### Search among crystals that contain copper for a target shear modulus

The question was which of 11 crystals that contain copper has a shear modulus of 41 GPa, within 1 GPa. We calculated the shear modulus for one candidate at a time with EAM in LAMMPS. Earlier calculations had given the volume per atom for every candidate, as shown in the following table.

| candidate | structure | volume per atom (Å³) |
|---|---|---|
| AlCuAg2 | C2/c | 15.787 |
| AlCuAg4 | Pm | 16.201 |
| Co3Cu3Pt2 | P4mm | 11.854 |
| Co5CuPt2 | P3m1 | 12.032 |
| CoCuAg2 | P4mm | 14.545 |
| CoCu2Ag | P-6m2 | 13.318 |
| CoCu | I4_1/amd | 11.422 |
| Cu3Ag2Pt | Cm | 14.196 |
| FeNi2Cu | P2/m | 11.316 |
| Cu3Ag3Pt | Cmcm | 14.345 |
| Co3NiCu4 | C2 | 11.412 |

Among crystals that contain copper, a larger volume per atom had mostly gone with a lower shear modulus in earlier results, and we chose candidates accordingly.

1. The search began with AlCuAg4. Its shear modulus was 36 GPa.
2. Since the result was too low, we chose AlCuAg2, with a smaller volume per atom (15.787 Å³). Its result was 39 GPa.
3. The value was below the target. We moved to a smaller volume per atom and took CoCuAg2 (14.545 Å³), which gave 41 GPa.

This crystal met 41 GPa, which ended the search after three runs.